Using optB88-vdW in SIESTA, we search for the strain along [110] under uniaxial stress that gives Na3As (Fm-3m) a maximum zone-centre phonon frequency without LO shift of 190.3 cm⁻¹, within 0.4 cm⁻¹. Calculations were possible only at -1.5, -1, -0.5 and 0 %.

At 0 %, the first calculation gives 182.2 cm⁻¹. Because the starting setting was already at the edge of the range, a result that is too low leaves the search with only one direction to move in. Trying -1 % next gives 186.8 cm⁻¹. A straight line through the last two runs reaches the target at about -1.76 %. The nearest available setting is -1.5 %, which gives 190.2 cm⁻¹. That is close enough to the target of 190.3 cm⁻¹, and the search stops after three runs.